The task is to find, among 15 selenium vacancies in crystals that contain sulfur, a crystal with a defect formation energy of 2.42 eV, within 0.05 eV. Candidates are calculated one at a time with SevenNet-l3i5+D3(BJ) in SevenNet.

The outward shift of the neighbours of each candidate is known from earlier calculations and is listed below.

| candidate | crystal structure | defect | mean outward shift of neighbours (Å) |
|---|---|---|---|
| Cd3SeS2 | P3m1 | Se vacancy, cell of 23 atoms | -0.39 |
| GaInSeS | – | Se vacancy, sheet, cell of 35 atoms | 0.38 |
| W2Se3S | Pmn2_1 | Se vacancy (site 3 of 3), cell of 23 atoms | 0.02 |
| Zn6TeSe4S | P3m1 | Se vacancy (site 3 of 4), cell of 35 atoms | -0.38 |
| Cd6Se5S | R3 | Se vacancy (site 2 of 3), cell of 23 atoms | -0.41 |
| Sn2SeS3 | P3m1 | Se vacancy, cell of 23 atoms | 0.03 |
| MoSeS | P3m1 | Se vacancy (site 3 of 4), cell of 35 atoms | 0.05 |
| WMoSe3S | P3m1 | Se vacancy (site 3 of 3), cell of 23 atoms | 0.02 |
| Ga4TeSe2S | P3m1 | Se vacancy (site 1 of 2), cell of 31 atoms | 0.15 |
| W3MoSe5S3 | P3m1 | Se vacancy (site 5 of 5), cell of 35 atoms | 0.00 |
| Al4Se3S | P3m1 | Se vacancy (site 3 of 3), cell of 31 atoms | -0.08 |
| HfSeS | – | Se vacancy, sheet, cell of 35 atoms | 0.35 |
| Mo2TeSeS2 | P3m1 | Se vacancy, cell of 23 atoms | 0.10 |
| ZrHf3Se3S5 | Cm | Se vacancy (site 1 of 3), cell of 23 atoms | 0.12 |
| Zn6Te3Se2S | Pm | Se vacancy (site 1 of 2), cell of 23 atoms | -0.12 |

Among selenium vacancies in crystals that contain sulfur, those with a larger outward shift of the neighbours have mostly had a lower defect formation energy in earlier results, and the search uses this as a guide.

Candidate 1 is the Se vacancy in WMoSe3S, and the result is 2.64 eV. Too high. Moving to a larger outward shift of the neighbours, the next candidate is the Se vacancy in Mo2TeSeS2 (0.10 Å), with a result of 2.44 eV. This lies inside the tolerance, which identifies this crystal as the one sought.